Calculations with rigid-ion Morse in LAMMPS are used to find the pressure at which the lattice parameter a of Ca2ZrTiO6 (P4/mmm) comes to 5.5285 Å, within 0.0040 Å. Runs are possible at 0, 2, 4 and 8 GPa and at no other settings.

A first run was made at 0 GPa, giving 5.6018 Å. Because pressure usually shortens the lattice parameters, a value that is too high indicates on which side the next setting should lie. The run is therefore made with 4 GPa. It gives 5.5625 Å. Drawing a straight line through the last two results gives about 7.5 GPa for the target. At 8 GPa, the nearest setting available, 5.5269 Å was found. The tolerance is met, so the search is ended here.